Adjusting strain along [1-100] under uniaxial stress to obtain a given density for TaSiC2 (R3m)

I want to find the strain along [1-100] under uniaxial stress at which TaSiC2 (R3m) has a density of 7.84 g/cm³, within 0.01 g/cm³. For this, I run PBE calculations in GPAW. My calculations are restricted to the settings -2.4, -1.6, -0.8 and 0 %, so I cannot evaluate any value in between.

My first calculation is at 0 %, with a result of 7.77 g/cm³.

The last run left the value too low. Given that stretching a crystal usually lowers its density, the next setting should be -0.8 %. With it I get 7.81 g/cm³.

The linear estimate from the last two runs is about -1.40 %. The closest setting is -1.6 %. It gives 7.84 g/cm³.

This is within the tolerance, so I stop here.